For Zn2GeSnO6 (R3), the aim was to find the pressure at which the change in volume per atom reaches -4.8 %, to within 0.3 %. The calculations were made with PBE in GPAW 26.7.0. Please keep in mind that the runs are restricted to 4, 8, 12 and 16 GPa.

The calculation at 4 GPa, the first of the series, gave -2.5 %. With the extreme setting of the first run giving too high a result, every remaining candidate lay on a single side of it. Of these, 8 GPa was tried next, and the calculation returned -4.7 %. The target is therefore reached at 8 GPa, where the value is -4.7 %. This required two runs.